**Identifying a crystal among films with (11-20) faces with a required net spin moment per atom**

This brief records a search among 16 films with (11-20) faces for a net spin moment per atom of 1.11 μB (tolerance 0.06 μB). Each candidate is calculated in turn with GPAW 26.7.0 at the PBE level. All calculations start from geometries previously relaxed with PBEsol.

Previous calculations give the following densities of states near the Fermi level for the candidates.

| candidate | crystal structure | film | DOS within 0.2 eV of the Fermi level (states/eV per atom) |
|---|---|---|---|
| FeCo3Pd2(11-20) | – | 8 Å, Fe at the surface | 1.06 |
| Fe2AsI(11-20) | P-6m2 | 7.5 Å | 0.97 |
| CoRh(11-20) | R-3m | 5.2 Å | 1.37 |
| CoAg(11-20) | – | 8 Å, Ag at the surface | 1.03 |
| Al2CoCu3(11-20) | R-3m | 3.9 Å | 0.81 |
| Co3Ag2Pd(11-20) | – | 8 Å, Pd at the surface | 1.08 |
| FePd(11-20) | R-3m | 4.0 Å | 0.93 |
| CoCuPt(11-20) | P3m1 | 4.0 Å | 1.24 |
| FeCo(11-20) | R-3m | 6.2 Å | 1.17 |
| VC(11-20) | WC type | 9.8 Å | 0.70 |
| CoPd(11-20) | – | 8 Å, Pd at the surface | 1.14 |
| CoCu(11-20) | R-3m | 8.6 Å | 0.97 |
| CrPtTe2(11-20) | P-3m1 | 8.4 Å | 0.70 |
| Fe2TeSe(11-20) | P-6m2 | 5.8 Å | 0.96 |
| CoCu2(11-20) | CdI2 type | 5.0 Å | 0.77 |
| Co3CuPd2(11-20) | – | 8 Å, Cu at the surface | 1.03 |

Previous calculations on films with (11-20) faces show that a larger net spin moment per atom is mostly found together with a higher density of states near the Fermi level. The next candidate is chosen with this in mind.

For the first candidate, Co3Ag2Pd(11-20), the net spin moment per atom comes out as 0.93 μB.

The value lies below the target. Moving to a higher density of states near the Fermi level, the next choice is FeCo(11-20) (density of states near the Fermi level: 1.17 states/eV per atom), with the result 2.17 μB.

The result is too high, so a crystal with a lower density of states near the Fermi level is taken next: CoPd(11-20), with a density of states near the Fermi level of 1.14 states/eV per atom. It gives 1.12 μB.

With this result inside the tolerance, the crystal is identified and the search stops.